We want the band gap of YNbO4 (P2_1) to come to 4.842 eV, give or take 0.010 eV, by changing the biaxial strain in the (100) plane. Each run is a calculation with GLLB-SC in GPAW 26.7.0. A relaxation with PBEsol preceded these calculations and provided the crystal structures. Only the following settings are available for runs: -2.4, -1.6, -0.8 and 0 %.

The first run, at −1.6 %, gives 4.726 eV. The first value lies below the target. To learn which way to move, we add a run at −2.4 %, giving 4.651 eV. The linear estimate from the last two runs is about −0.36 %. The nearest setting we can use is 0 %, and it yields 4.841 eV. This result is close enough to the target of 4.842 eV, and we stop here after three runs.

Here is the full list of runs from this exercise, kept in the order of calculation.

```
strain (%)  band gap (eV)
−1.6                4.726
−2.4                4.651
0                   4.841
```